## Finding the pressure that gives AlGaIn6N8 (Pm) a chosen lattice parameter b

For AlGaIn6N8 (Pm), we search for the pressure that brings the lattice parameter b to 3.417 Å, allowing a deviation of 0.005 Å. All runs use PBE in SIESTA. Only the following settings are available for runs: 0, 3, 6, 9 and 12 GPa.

Starting at 0 GPa, we find 3.496 Å.

At this stage the value is too high. Physics helps with the next step: pressure usually shortens the lattice parameters. We therefore choose 6 GPa, which gives 3.441 Å.

A straight line through the last two runs reaches the target at about 8.6 GPa. The nearest available setting is 9 GPa, which gives 3.418 Å.

Since this is within the tolerance, the search is finished after three runs.